For WTeSe (P6_3mc), the biaxial strain in the (0001) plane is sought at which the minimum direct gap comes to 1.362 eV, within 0.002 eV. Each run is a calculation with LDA in Elk. The structures used here are those obtained from a previous relaxation with PBE+D3(BJ). The set of settings at which calculations were possible is limited to -2.25, -1.5, -0.75 and 0 %.

A first run is made at -1.5 %, giving 1.291 eV.

As the value is too low and the direction of change is not yet known, a further calculation is performed at 0 %. It gives 1.367 eV.

The target therefore lies between the results at -1.5 % and 0 %, and the next calculation is placed at -0.75 %, between the two. It gives 1.361 eV.

The target is thus reached within the tolerance, and the search ends here.